Which of 11 crystals of the CsCl type has a maximum zone-centre phonon frequency without LO shift of 188.32 cm⁻¹, within 5.00 cm⁻¹? To answer this, the maximum zone-centre phonon frequency without LO shift of one candidate after another is calculated with PET-OMat-S in UPET.

The following table lists the candidates together with their known mean atomic mass.

```
candidate,mean atomic mass (u)
CoRu,80.0
ZnAg,86.6
MnRu,78.0
CsI,129.9
ZrOs,140.7
TaRu,141.0
TiRh,75.4
TiCu,55.7
AlRh,64.9
VCr,51.5
NbCu,78.2
```

Among crystals of the CsCl type, a higher mean atomic mass has mostly gone together with a lower maximum zone-centre phonon frequency without LO shift in earlier results, and the search uses this as a guide.

Starting with CsI, we obtain 45.49 cm⁻¹.

The value is below the target. The next candidate therefore has a lower mean atomic mass: AlRh, at 64.9 u, gives 272.40 cm⁻¹.

Joining the last two results with a straight line points to a mean atomic mass of about 89.0 u. Among those still untried, ZnAg (86.6 u) is nearest, and its result is 143.91 cm⁻¹.

A straight line through the last two results puts the target at a mean atomic mass of about 79.1 u. Of the candidates left, NbCu (78.2 u) comes nearest, and it gave 165.43 cm⁻¹.

A straight line through the last two results puts the target at a mean atomic mass of about 69.3 u. Of the crystals left, TiRh comes nearest (75.4 u), and it gives 188.43 cm⁻¹.

This is the crystal the search was looking for, so no further candidates need to be checked.